# Crystals of space group C2 screened for effective electron mass

I used mBJ in VASP to find which of 11 crystals of space group C2 reaches an effective electron mass of 0.32 mₑ. The tolerance was 0.06 mₑ, and each run covered one candidate. The structures were not relaxed with the method used here. That step was done with PBE.

Each candidate's band gap is known from earlier calculations, as follows:

<table>
<tr><th>candidate</th><th>band gap (eV)</th></tr>
<tr><td>Y2Sc2AlInN6</td><td>2.028</td></tr>
<tr><td>B3BiO6</td><td>5.278</td></tr>
<tr><td>Si2Te3S</td><td>1.652</td></tr>
<tr><td>GePb2O6</td><td>1.225</td></tr>
<tr><td>Si2TeS3</td><td>2.758</td></tr>
<tr><td>LuScSi2O7</td><td>5.960</td></tr>
<tr><td>Si2SnS6</td><td>2.163</td></tr>
<tr><td>Si2GeO6</td><td>6.923</td></tr>
<tr><td>SiSn2CO8</td><td>4.388</td></tr>
<tr><td>Na4ZrCO6</td><td>6.088</td></tr>
<tr><td>ZrSnSe2S2</td><td>1.496</td></tr>
</table>

I went by a trend seen in earlier results for crystals of space group C2. Those with a larger band gap mostly have a larger effective electron mass.

1. I started with Na4ZrCO6, which gives 2.04 mₑ.
2. The result is above the target. I moved to a crystal with a smaller band gap, Si2TeS3 with 2.758 eV. It comes out at 0.63 mₑ.
3. Joining the last two results with a straight line, the target falls at a band gap of about 2.026 eV. Of the remaining crystals, Y2Sc2AlInN6 is closest, at 2.028 eV. It gives 0.51 mₑ.
4. The value is too high. Next came ZrSnSe2S2, with a smaller band gap of 1.496 eV. That gives 0.73 mₑ.
5. With ZrSnSe2S2, the rule of thumb failed. Other factors besides band gap matter here. To bring the value down, the next candidate is GePb2O6, whose band gap is smaller at 1.225 eV. The result is 0.32 mₑ.

This is the one. The search among the crystals stops here.